Screening crystals that contain aluminium by formation energy

Which of 8 crystals that contain aluminium has a formation energy of -0.660 eV/atom, within 0.090 eV/atom? To answer this, we calculated the formation energy of the candidates one at a time, with SevenNet-l3i5 in SevenNet. The mean nearest-neighbour distance of each candidate is known from earlier calculations and is listed in the table below.

| candidate | mean nearest-neighbour distance (Å) |
|---|---|
| AlGa2In2P5 (Cm) | 2.417 |
| NbAlO4 (Cmc2_1) | 1.849 |
| AlSbO4 (P3_221) | 1.787 |
| Al2Ga2InSb4As (Cm) | 2.636 |
| YAl3N4 (Cmmm) | 2.085 |
| MgZrAlRu (F-43m) | 2.823 |
| LiAlO2 (Pna2_1) | 1.834 |
| Al2GaInN4 (I-4) | 1.948 |

For crystals that contain aluminium, previous results indicate that the formation energy tends to be higher where the mean nearest-neighbour distance is larger, and the choice of the next candidate followed this trend. A first calculation, for NbAlO4, yielded a formation energy of -2.545 eV/atom. With the value below the target, we moved to Al2Ga2InSb4As, whose mean nearest-neighbour distance of 2.636 Å is larger, and found -0.178 eV/atom. From a linear estimate based on the last two results we expected the target near a mean nearest-neighbour distance of 2.476 Å, so we took AlGa2In2P5, the closest remaining candidate at 2.417 Å, and obtained -0.383 eV/atom. A straight line through the last two results puts the target at a mean nearest-neighbour distance of about 2.121 Å. Of the remaining candidates, YAl3N4 comes nearest with 2.085 Å, and it gave -1.144 eV/atom. Taken together, the results so far and the rule that guided the search place the wanted crystal at a mean nearest-neighbour distance between 2.085 Å and 2.417 Å, yet none of the untried candidates falls in that range, so the search ends here without a match. The closest result was that of AlGa2In2P5, at -0.383 eV/atom.